For CoSe (NiAs type), the pressure is varied until the lattice parameter c comes within 0.005 Å of 5.200 Å. All runs use vdW-DF-C09 in SIESTA. Only 0, 2, 4 and 8 GPa can be used as settings.

The first calculation is done at 0 GPa. It gives 5.220 Å.

The last result was too high. The choice of the next setting follows from the fact that pressure usually shortens the lattice parameters. That setting is 4 GPa. It yields 5.165 Å.

The last two points, joined by a straight line, meet the target at about 1.5 GPa. The closest setting on offer is 2 GPa. There the value is 5.198 Å.

That is within the allowed distance from 5.200 Å. The search is complete.